# Matching a wanted mean nearest-neighbour distance among crystals of space group Fm-3m

My aim was a crystal with a mean nearest-neighbour distance of 2.33 Å, within 0.03 Å, chosen from 12 crystals of space group Fm-3m. I calculated each candidate's mean nearest-neighbour distance in turn with PET-OMAD-S in UPET.

Here is the mean atomic mass of each candidate, known in advance:

| candidate | mean atomic mass (u) |
|---|---|
| Cs2NaYBr6 | 85.7 |
| Sc6InSnB2 | 52.5 |
| Na2LiScF6 | 21.2 |
| Li2TlBiCl6 | 64.0 |
| Co9S8 | 46.3 |
| Cd3WS6 | 71.3 |
| Sr6BiPN2 | 79.4 |
| Sr6TiO8 | 46.8 |
| Cr3Mo | 63.0 |
| Cs3ScBr6 | 92.3 |
| Sr6SnO8 | 51.5 |
| Cu3Au | 96.9 |

To pick the next candidate, I leaned on a pattern seen in earlier results for crystals of space group Fm-3m: where the mean atomic mass is higher, the mean nearest-neighbour distance is mostly larger as well.

The first candidate is Cs2NaYBr6, and its mean nearest-neighbour distance comes out as 3.01 Å. That is too high, so next comes a crystal with a lower mean atomic mass: Co9S8, with 46.3 u. It gives 2.11 Å. By a straight line through the last two points, the target should lie at a mean atomic mass near 55.9 u. I chose Sc6InSnB2 (52.5 u) and got 2.50 Å. A straight line through the last two results puts the target at a mean atomic mass of about 49.8 u. Of the remaining candidates, Sr6SnO8 comes nearest (51.5 u), and it gives 2.34 Å. So this is the crystal the search was meant to find.